This section determines the pressure for which AlSbP2Br2 (P2/m) attains a volume per atom of 23.1 Å³, to within 0.1 Å³, using PBEsol calculations in VASP. The calculations are possible at the settings 0, 1, 2, 3 and 4 GPa and at no others.

The search begins at 0 GPa, where the result is 23.3 Å³. So far the value is too high. Since pressure lowers the volume per atom, the next setting should lie on the side that corrects this, and 2 GPa was chosen. It gave 22.3 Å³. The runs at 0 GPa and 2 GPa fall on either side of the target, and so 1 GPa, lying between them, is chosen next. It yields 22.8 Å³. No available setting meets the target. The neighbouring settings 0 GPa and 1 GPa give results on either side of 23.1 Å³, but both lie outside the tolerance. Of the two, 0 GPa comes closer, with 23.3 Å³, and a linear interpolation between them places the target at about 0.4 GPa.